## Maximum zone-centre phonon frequency without LO shift screening of crystals that contain arsenic

We search 9 crystals that contain arsenic for a maximum zone-centre phonon frequency without LO shift of 425.74 cm⁻¹ within 20.00 cm⁻¹, running PET-MAD-S 1.6 in UPET on one candidate after another. The table below lists the mean nearest-neighbour distance of each candidate from earlier calculations.

| candidate | mean nearest-neighbour distance (Å) |
|---|---|
| Ag3AsSe4 (I-42m) | 2.478 |
| VCdAsO6 (P-1) | 1.772 |
| AlIn4As4P (R3m) | 2.558 |
| AlGa2AsN2 (C222_1) | 2.038 |
| AlIn4As5 (R3m) | 2.581 |
| AlGa4As3N2 (R3m) | 2.165 |
| CdSiAs2 (R3m) | 2.406 |
| Si3As3N (P6_3/m) | 2.012 |
| In2AsP (P3m1) | 2.585 |

For crystals that contain arsenic, earlier results link a larger mean nearest-neighbour distance to a lower maximum zone-centre phonon frequency without LO shift in most cases, and the search follows this trend.

Starting with In2AsP, we obtain 319.00 cm⁻¹. The value undershoots, so we select Ag3AsSe4, whose mean nearest-neighbour distance of 2.478 Å is smaller. This gives 246.65 cm⁻¹. Ag3AsSe4 breaks the rule of thumb and moves the value away from the target. Other factors besides mean nearest-neighbour distance clearly matter, so the search proceeds. To raise the value, we pick a crystal with a smaller mean nearest-neighbour distance, AlGa4As3N2 at 2.165 Å. It gives 637.74 cm⁻¹. A linear estimate places the target at about 2.335 Å in mean nearest-neighbour distance, so we run CdSiAs2, whose mean nearest-neighbour distance of 2.406 Å is nearest. The result is 433.57 cm⁻¹. That value meets the target, which identifies this crystal and ends the search.